At what strain along [001] under uniaxial stress does the static permittivity of Hf2GeN4 (I-42d) reach 30.31 within 0.05? Runs with PBEsol in the unnamed code settle this. Calculations are available only at -2.4, -1.2, 0, +1.2 and +2.4 %, so the answer must be chosen from these settings.

The first run, at 0 %, gives 30.74.

With the value above the target and no slope available from one run, a second run is made at -1.2 %, giving 30.98.

A linear estimate from the last two results puts the target at about +2.1 %, so the run is made at +2.4 %, the closest setting available, and gives 30.34.

This agrees with the target of 30.31 within the tolerance, so the search ends after three runs.